We calculate the net spin moment per atom of 14 crystals that contain germanium one by one with PBE+U in VASP until one reaches 1.41 μB within 0.06 μB.

The following table collects the volume per atom of the candidates from earlier calculations.

| candidate | volume per atom (Å³) |
|---|---|
| EuAl2GeSn (Pnma) | 25.4 |
| MgMnGe2O6 (C2/c) | 11.8 |
| CrGe9O20 (C2/m) | 9.8 |
| Na2FeGeO4 (Pmn2_1) | 14.2 |
| ZnCrGeO4 (Pnma) | 12.2 |
| KVGeO4 (Pna2_1) | 16.9 |
| FeNi7Ge4O16 (P-1) | 11.1 |
| La2Cr2GeO9 (C2/m) | 12.7 |
| Gd4Co4Ge7 (I4/mmm) | 17.4 |
| CrAgGeO4 (P6_222) | 15.2 |
| SrVGeO5 (C2/c) | 13.0 |
| ScMnGe2O7 (Cmme) | 11.0 |
| Gd2Pd9Ge3 (C2/c) | 17.1 |
| EuRe4Ge2 (Pnnm) | 17.9 |

For crystals that contain germanium, earlier results show that the net spin moment per atom mostly rises with the volume per atom, with a larger volume per atom giving a larger net spin moment per atom. This steers the search.

First we calculate MgMnGe2O6 and obtain 0.00 μB. The last value lies below the target, so the next candidate needs a larger volume per atom. We choose EuRe4Ge2 (17.9 Å³), which gives 0.98 μB. Too low. We therefore turn to EuAl2GeSn, whose volume per atom is larger at 25.4 Å³, and obtain 1.41 μB. This is the crystal in question, and the search ends after three runs.